Task: among 10 crystals of three elements, find one with a longitudinal speed of sound of 6.1 km/s to within 0.1 km/s. Candidates are calculated one after another with PET-OMat-S in UPET.

The table below gives the mean nearest-neighbour distance of each candidate, taken from earlier calculations.

| candidate | structure | mean nearest-neighbour distance (Å) |
|---|---|---|
| RbGeBr3 | cubic perovskite | 3.021 |
| ZrPtGe2 | Pmc2_1 | 2.625 |
| CrRuN2 | P3m1 | 1.896 |
| Ti2AlSb | Pmmm | 2.831 |
| Al3In2Bi5 | R3m | 2.825 |
| Li4InH4 | I4/m | 1.981 |
| Cd5PbS6 | C2/m | 2.705 |
| Ti2PtSi2 | P4/mbm | 2.470 |
| CoNiSn8 | C222 | 2.710 |
| InNi2Sb | Immm | 2.756 |

The choice is guided by earlier results for crystals of three elements, where a larger mean nearest-neighbour distance mostly came with a lower longitudinal speed of sound. CoNiSn8 goes first and gives 3.5 km/s. Too low, so we chose CrRuN2, with a smaller mean nearest-neighbour distance of 1.896 Å. It gives 6.1 km/s. This one fits 6.1 km/s within the tolerance, so the search ends here after two runs.